Which strain along [010] under uniaxial stress gives SiGeSn2O8 (Cmmm) the wanted volume per atom

Finding the strain along [010] under uniaxial stress at which the volume per atom of SiGeSn2O8 (Cmmm) is 10.133 Å³, within 0.010 Å³, took several rigid-ion Morse calculations in LAMMPS 22 Jul 2025, which I describe below. The settings open to us are -3, -2, -1 and 0 %, and no other values can be run.

To begin with I tried 0 %, which gave 10.356 Å³. The value so far was too high, and since stretching a crystal usually gives it more volume, the next setting had to lie on the side that corrects this. I chose -2 %, which gave 10.205 Å³. A straight line through the last two runs reaches the target at about -3.0 %, and the nearest setting available is -3 %, which gave 10.130 Å³. Since this lies within the tolerance, the search was complete after three runs.